At what share of In replaced by Sc does the longitudinal speed of sound of InN (rock salt) reach 10.32 km/s, within 0.20 km/s? We answer this with calculations using MS2 in VASP. Only the following settings are available for runs: 0, 25, 50, 75 and 100 %.

We begin at 75 % and obtain 8.64 km/s.

The first value lies below the target. To learn which way to move, we add a run at 25 %, giving 6.63 km/s.

Wrong direction. A run at 100 %, on the other side, yields 10.29 km/s.

The value falls within the tolerance, so no further runs are needed. In all, the search took three runs.

Here is the full list of runs from this exercise, kept in the order of calculation.

| share replaced (%) | longitudinal speed of sound (km/s) |
|---|---|
| 75 | 8.64 |
| 25 | 6.63 |
| 100 | 10.29 |